At what biaxial strain in the (001) plane does the minimum direct gap of YScGa4N6 (Cm) reach 2.43 eV, within 0.04 eV? Calculations with PBE in Quantum ESPRESSO answer this. Calculations can be done for -2.4, -1.2, 0, +1.2 and +2.4 % and for no other setting.

A first calculation at 0 % gives 2.64 eV. This is too high. With a single run the direction is unknown, so we test +1.2 % and get 2.44 eV. Close enough to the target of 2.43 eV. The search ends after two runs.